Looking through crystals that contain selenium for a given band gap

Out of 10 crystals that contain selenium, we look for one with a band gap of 1.085 eV, within 0.090 eV, and compute the band gap one candidate at a time with r2SCAN in VASP. Earlier calculations tell us the formation energy of all the candidates. Let us write them down.

| candidate | structure | formation energy (eV/atom) |
|---|---|---|
| Zn2Cd2TeSeS2 | Amm2 | -0.730 |
| Hg3Pb2Te4Se | Imm2 | -0.246 |
| Li2AlGaTeSe3 | P1 | -1.072 |
| AlAgSe2 | R3m | -0.561 |
| HgPt2Se3 | P-3m1 | -0.427 |
| Ge4SnTe4Se | Cm | -0.095 |
| Ba2GeSe2S2 | P2_1/m | -1.641 |
| Hg3Te2Se | Imm2 | -0.204 |
| PtSeS | I2_12_12_1 | 0.106 |
| GeSn4Te4Se | R3m | -0.235 |

Here the formation energy helps us. For crystals that contain selenium, earlier results show that a higher formation energy mostly means a smaller band gap, so we pick candidates accordingly.

We begin with Hg3Te2Se and get 0.000 eV. The result is below the target, so we go for a lower formation energy. With Zn2Cd2TeSeS2, at -0.730 eV/atom, we get 1.086 eV. This crystal meets 1.085 eV, and we need to look no further.